Finding the pressure at which TiNiSi4 (Amm2) attains a chosen lattice parameter a

Using MACE-MPA-0 in MACE 0.3.16, I searched for the pressure at which the calculated lattice parameter a of TiNiSi4 (Amm2) equals 3.5491 Å to within 0.0020 Å. Calculations can be carried out only at the following settings: 0, 2, 4 and 8 GPa.

I started the search at 0 GPa, which gave 3.5760 Å. The value obtained so far was too high. Since pressure usually shortens the lattice parameters, I chose 4 GPa as the next setting, which gave 3.5477 Å.

The value at 4 GPa, 3.5477 Å, satisfies the target. This required two runs altogether. From the runs performed, I estimate that exactly 3.5491 Å corresponds to about 3.80 GPa.